Here the question is which of 11 crystals of space group P3m1 that contain tin reaches an elastic constant C44 of 8.5 GPa, give or take 2.0 GPa. The elastic constant C44 is computed for one candidate at a time, with SevenNet-0 in SevenNet 0.13.0.

From earlier calculations we already know the volume per atom of every candidate, as the following table shows.

```
candidate    volume per atom (Å³)
Si7SnC8                     11.20
Si3GeSn2                    25.64
In2Au3SnBi3                 27.73
Si3Ge2Sn                    23.52
Ag2AuSn                     20.29
Si2GeSnC2                   15.57
NiCuSn                      17.04
Si5Ge2SnC4                  14.35
Co3NiSiSn                   12.26
Si3SnC2                     15.58
Si3Ge5Sn2                   24.76
```

For crystals of space group P3m1 that contain tin, earlier results suggest that the elastic constant C44 is mostly lower where the volume per atom is larger. We use this as a guide. We start with Si5Ge2SnC4, which gives 42.7 GPa. The value is too high. Ag2AuSn, whose volume per atom is larger at 20.29 Å³, comes next and gives 8.2 GPa. That is within the tolerance, so the search ends with this crystal.